**Finding the pressure that gives Ti2O (CdI2 type) the lattice parameter a we want**

Our task is to find the pressure at which Ti2O (CdI2 type) has a lattice parameter a of 2.9418 Å, within 0.0020 Å. We shall do this by running PBEsol calculations in VASP. We are limited to a fixed set of settings here, namely 0, 2, 4 and 6 GPa, so no other values can be chosen.

The first run, at 4 GPa, gives 2.9331 Å.

With the value currently too low, we can use the fact that pressure usually shortens the lattice parameters. This points us to 0 GPa, which gives 2.9538 Å.

Fitting a straight line to the last two runs puts the target at about 2.3 GPa. Running at the nearest available setting, 2 GPa, we obtain 2.9432 Å.

This lies within the tolerance, so the search is finished after three runs.